To find a crystal among 13 crystals that contain aluminium whose maximum atomic spin moment equals 0.852 μB within 0.100 μB, we calculated the maximum atomic spin moment candidate by candidate using PBEsol in CP2K.

For each candidate, the mean nearest-neighbour distance obtained in earlier calculations is given in the table below.

```
candidate             mean nearest-neighbour distance (Å)
BaCaAlRuO6 (F-43m)                                  2.093
AlRuBi2O6 (R-3)                                     2.039
MnAl2RePb2 (P-4m2)                                  2.702
Mn3Al (I4/mmm)                                      2.544
Al3Co (R-3m)                                        2.525
MnAl (P4/mmm)                                       2.602
Li3Al2NiO6 (C2/m)                                   1.939
Al5CoNi3Cu (P4mm)                                   2.481
Al6Co3PtRu2 (P4/mmm)                                2.502
TiAlCu2 (P4/mmm)                                    2.576
AlFePtRh (Pmmm)                                     2.626
AlFeNiRh (Pmmm)                                     2.539
MnAl2ReSn2 (P-4m2)                                  2.665
```

Earlier results for crystals that contain aluminium link a larger mean nearest-neighbour distance to a larger maximum atomic spin moment in most cases, and this tendency served as a guide in choosing among them.

We began with Mn3Al, for which the calculation yields 3.034 μB.

The value exceeds the target, and we therefore selected BaCaAlRuO6, whose mean nearest-neighbour distance of 2.093 Å is smaller. Its calculation gives 1.702 μB.

This is above the target, so we turned to a crystal with a smaller mean nearest-neighbour distance, namely Li3Al2NiO6 (1.939 Å), which gives 0.726 μB.

A straight line through the last two results puts the target at a mean nearest-neighbour distance of about 1.959 Å. Of those left, AlRuBi2O6 comes nearest (2.039 Å), and it gives 0.795 μB.

The crystal thus meets the target of 0.852 μB within the tolerance and is the one the search was aimed at.